Which of these 11 crystals that contain copper has a Debye temperature of 106.2 K, within 6.0 K? To answer that, the candidates were calculated one at a time with PET-OMat-S in UPET. Here is the volume per atom of each candidate, taken from earlier calculations:

```
candidate     structure  volume per atom (Å³)
Zn2NiCu            Pmmm                12.467
GaCu6Sn           P-6m2                13.529
InTlCu2Se2S2         C2                24.099
Co3CuAg2Sn2        Pmm2                15.257
MgCr4CuSe8        F-43m                21.196
Cu2B2Te3S            C2                19.742
GaCu7             Fm-3m                12.180
CuPtSn2           P-3m1                20.134
CuPd3Sn4          P-3m1                20.368
Cd2CuAg3I8           C2                38.779
Cu2HgGeTe2S2       Fmm2                24.864
```

Earlier results for crystals that contain copper show that those with a larger volume per atom mostly have a lower Debye temperature. That gives a sensible way to choose which candidate to try. The search begins with CuPd3Sn4. Its Debye temperature is 185.6 K. That is too high, so the next candidate should have a larger volume per atom: Cu2HgGeTe2S2, with a volume per atom of 24.864 Å³. It gives 208.1 K. The result for Cu2HgGeTe2S2 moved away from the target, against the rule of thumb, so the volume per atom is not all that counts. The search goes on. Since the value exceeds the target, we turn to a crystal with a larger volume per atom, Cd2CuAg3I8 (38.779 Å³). Its result is 104.4 K. This crystal is the answer, since its result is within the tolerance of the target.